# Selecting from crystals that contain zinc by band gap

Calculations with WC in Quantum ESPRESSO are used to search 13 crystals that contain zinc. The target is a band gap of 2.63 eV, with a tolerance of 0.10 eV. One candidate is calculated at a time. Each structure had first been relaxed with a different method, PBE. We already know the mean atomic mass of all candidates. It is listed below.

```
candidate	structure	mean atomic mass (u)
ZnFe5O8	F-43m	34
MgZnO2	C2/m	30
MgZn3Cd2O6	P31m	45
ZnO	wurtzite	41
Zn5TeSe4	I-4m2	77
ZnGeN2	Pna2_1	42
ZnIr3N	Pm-3m	131
ZnHgTeSe	R3m	118
MgZn3Se2S2	P3m1	55
Ta2ZnO6	P4_2/mnm	58
BaCaMg2Zn2	Amm2	59
Mg2ZnO3	Immm	27
Zn4Ni3Pt	R3	79
```

Among crystals that contain zinc, a higher mean atomic mass mostly goes with a smaller band gap. We use this to guide the search.

First, MgZn3Cd2O6 is calculated. Its band gap is 0.55 eV.

The result lies below the target. We therefore turn to a crystal with a lower mean atomic mass: Mg2ZnO3, at 27 u. Its value is 2.59 eV.

The result matches the target of 2.63 eV. This crystal is the one sought.